The aim is to find, among 9 crystals with the zinc-blende structure, one with a formation energy of -0.8324 eV/atom, within a tolerance of 0.0300 eV/atom. The calculations use optB86b-vdW in VASP and are done one candidate at a time. We already have the mean nearest-neighbour distance of every candidate from earlier calculations. These values are:

```
candidate  mean nearest-neighbour distance (Å)
AlAs                                      2.47
ZnTe                                      2.65
InAs                                      2.66
BeS                                       2.11
SiGe                                      2.42
ZrTe                                      2.80
SnAs                                      2.77
TaN                                       2.05
GaAs                                      2.47
```

The choice is guided by what earlier results show for crystals with the zinc-blende structure: where the mean nearest-neighbour distance is larger, the formation energy is mostly higher as well. The first candidate is SiGe, whose formation energy comes out at 0.0380 eV/atom. The value is too high, which points to a smaller mean nearest-neighbour distance. The next choice, TaN at 2.05 Å, yields -0.8193 eV/atom. So this is the crystal that was looked for, and no further candidates need to be checked.